At which biaxial strain in the (0001) plane does the volume per atom of Si (P6_3/mmc) reach 20.70 Å³, within 0.08 Å³? PBEsol calculations in VASP answer this. Calculations are available only at 0, +1.2, +2.4 and +3.6 %.

The search starts at 0 %, which gives 20.05 Å³.

The current value is too low, and stretching a crystal usually gives it more volume. This points to +2.4 % as the next setting. It gives 20.86 Å³.

With the target bracketed by 0 % and +2.4 %, the next setting is +1.2 %, which yields 20.45 Å³.

The settings +1.2 % and +2.4 % are neighbours, and the target of 20.70 Å³ falls between their results. Neither is within tolerance. The best available is +2.4 %, with 20.86 Å³. Interpolation between the two suggests about +1.9 %.